Screening crystals of space group P3m1 for a chosen minimum direct gap

Among 10 crystals of space group P3m1, we are looking for one with a minimum direct gap of 0.927 eV, within 0.050 eV. We compute the minimum direct gap for one crystal after another, using rev-vdW-DF2 in CP2K 2026.2.

From earlier calculations, we already know the volume per atom of each candidate:

| candidate | volume per atom (Å³) |
|---|---|
| Al5InSb6 | 31.253 |
| Sc3GeSbSe7 | 24.957 |
| GeBi3SbTe7 | 33.952 |
| Al5InP6 | 21.691 |
| ScGaN2 | 13.106 |
| WMoTe3S | 24.038 |
| Al5InN6 | 11.450 |
| WSeS | 19.470 |
| WMo3Te6Se2 | 25.355 |
| Al5InAs6 | 24.441 |

We can use a trend from earlier results: among crystals of space group P3m1, when the volume per atom goes up, the minimum direct gap mostly goes down. So when the minimum direct gap should be smaller, we pick a candidate whose volume per atom is larger.

We start with GeBi3SbTe7, and its minimum direct gap comes out as 0.363 eV. As the result falls short of the target, WMo3Te6Se2, with a smaller volume per atom of 25.355 Å³, is calculated next and gives 0.915 eV. That matches the target of 0.927 eV, and we can stop after two runs.